### Setting the minimum direct gap of SnPb3O4 (I4mm) through adjustment of the biaxial strain in the (001) plane

The aim is to find the biaxial strain in the (001) plane at which the minimum direct gap of SnPb3O4 (I4mm) reaches 1.81 eV, to within 0.02 eV. This is answered with SCAN calculations in GPAW. Each structure had already been relaxed with rev-vdW-DF2, and these calculations were performed on the resulting geometries. Runs may be carried out at -2.4, -1.2, 0, +1.2 and +2.4 %, and at no other settings.

Starting at 0 % yields 2.08 eV. This is above the target, and a single run does not show which way to move, so a second run is made at -2.4 %. It gives 2.25 eV. On a linear estimate from the two most recent runs, the target lies near +3.8 %. A run at +2.4 %, the nearest available setting, gives 1.82 eV. This falls within tolerance, so the search is complete after three runs.